Identifying a crystal with a prescribed formation energy among crystals of space group Pnma

We searched among 11 crystals of space group Pnma for one with a formation energy of -3.44 eV/atom, within 0.10 eV/atom, calculating the formation energy with SevenNet-l3i5+D3(BJ) in SevenNet 0.13.0 for one candidate at a time.

The table below lists the mean nearest-neighbour distance of each candidate, as known from earlier calculations.

| candidate | mean nearest-neighbour distance (Å) |
|---|---|
| Sb2S3 | 2.55 |
| CaHfO3 | 2.13 |
| CaF2 | 2.32 |
| Sb2Se3 | 2.70 |
| HfPdSi | 2.55 |
| GdScO3 | 2.13 |
| Sr3SiO | 2.67 |
| Cs2O | 2.73 |
| LiTaO3 | 1.93 |
| Sb2Te3 | 2.93 |
| CaSnO3 | 2.13 |

Since earlier results for crystals of space group Pnma show that a higher formation energy is mostly found where the mean nearest-neighbour distance is larger, the search was directed accordingly. The search started with Cs2O, whose formation energy comes out as -1.03 eV/atom. This is above the target, so we turned to a crystal with a smaller mean nearest-neighbour distance, namely CaHfO3 (2.13 Å), which gives -3.50 eV/atom. This candidate is accordingly the crystal in question, which brought the search to an end.